### Selecting among crystals that contain scandium by effective electron mass

Calculations with optB88-vdW in VASP 6.6.1 are used to search 11 crystals that contain scandium for one with an effective electron mass of 2.044 mₑ, within 0.070 mₑ. Only one candidate is calculated at a time. Prior to these calculations, each crystal structure was relaxed with r2SCAN.

Earlier calculations give the band gap of the candidates, which is tabulated below.

| candidate | band gap (eV) |
|---|---|
| Sc2AlGaO6 (Cm) | 2.8 |
| ScPb2SbO6 (P4/mmm) | 2.4 |
| Sc2AlGaN4 (P3m1) | 2.7 |
| ScInO3 (Cm) | 2.5 |
| Sc2AlGaSe6 (Cm) | 0.3 |
| Sc2SiGeO7 (Cm) | 4.4 |
| ScAl4GaIn2O12 (P1) | 2.5 |
| Sc2AlN3 (Immm) | 0.5 |
| Sc2TaNbO8 (P2) | 3.7 |
| Sc2AlGaS6 (Cm) | 0.7 |
| ScAl2InO6 (Cm) | 2.8 |

Earlier results for crystals that contain scandium show a tendency for a larger band gap to go with a larger effective electron mass, and this tendency guides the search.

1. ScPb2SbO6 is calculated first. The result is 0.304 mₑ.
2. This is too low, so a crystal with a larger band gap is taken next: Sc2SiGeO7, whose band gap is 4.4 eV. It gives 2.207 mₑ.
3. A value above the target calls for a crystal with a smaller band gap. The choice falls on Sc2TaNbO8 (3.7 eV), which yields 2.014 mₑ.

The crystal sought has thus been found, after three runs.